We search 9 crystals of space group P-6m2 that contain carbon for a density of states near the Fermi level of 0.105 states/eV per atom, within 0.007 states/eV per atom. Each candidate needs its own calculation. These use rev-vdW-DF2 in VASP. We start from known values. The table shows the mean nearest-neighbour distance of each candidate, taken from earlier calculations.

```
candidate  mean nearest-neighbour distance (Å)
GePb2C                                    2.64
TiSiC2                                    1.92
HfSiC2                                    2.02
BeAu2SiC2                                 2.08
BeHg2SiC2                                 2.17
BeAg2SiC2                                 2.06
BeCu2SiC2                                 1.97
BeIn2SiC2                                 2.13
SiGe2C                                    2.13
```

Earlier data on crystals of space group P-6m2 that contain carbon help here. In these, the density of states near the Fermi level is mostly higher where the mean nearest-neighbour distance is larger. This tells us which candidate to try.

We start with BeCu2SiC2. The result is 0.229 states/eV per atom.

The last result is too high. We therefore try TiSiC2, whose mean nearest-neighbour distance of 1.92 Å is smaller. This gives 0.108 states/eV per atom.

The result is close enough to the target. This crystal is the answer.